Which of 9 crystals of space group F-43m that contain chromium has a density of 9.851 g/cm³, within 0.200 g/cm³? I calculated the density with PBEsol in GPAW, one candidate at a time. For every candidate, the mean atomic mass is already known:

```
candidate	mean atomic mass (u)
Cr4AlCuSe8	66
SrNbCrPbO6	54
ZnCr4CuSe8	69
Cr4AlCuS8	40
TaNbCr4	80
BaNbCrPbO6	59
CrFeCoAg	69
MnCr4FeS8	41
CaNbCrPbO6	49
```

To pick the next candidate, I leaned on a pattern seen in earlier results for crystals of space group F-43m that contain chromium: where the mean atomic mass is higher, the density is mostly higher as well. The first candidate is Cr4AlCuS8, and its density comes out as 3.884 g/cm³. The value is too low, so the next candidate has a higher mean atomic mass: TaNbCr4, at 80 u, giving 9.891 g/cm³. So this is the crystal the search was meant to find.